## Share of Sc replaced by Ga as a route to a target mean nearest-neighbour distance in ScN (rock salt)

Calculations with PBEsol in VASP 6.6.1 are used to find at which share of Sc replaced by Ga the mean nearest-neighbour distance of ScN (rock salt) comes to 2.2172 Å, within 0.0060 Å. Runs could be performed at 0, 25, 50, 75 and 100 % and at no other settings.

The search begins at 100 %, which gives 2.1113 Å. With the first run placed at the extreme end of the range and its result too low, the search could only move in one direction. 75 % was therefore tried next, giving 2.1536 Å. Continuing in the same direction to 50 % gives 2.1820 Å, since the last step did not go far enough. A straight line through the last two runs reaches the target at about 19 %. The nearest available setting is 25 %, which gives 2.2147 Å. The result falls within the tolerance, which concluded the search.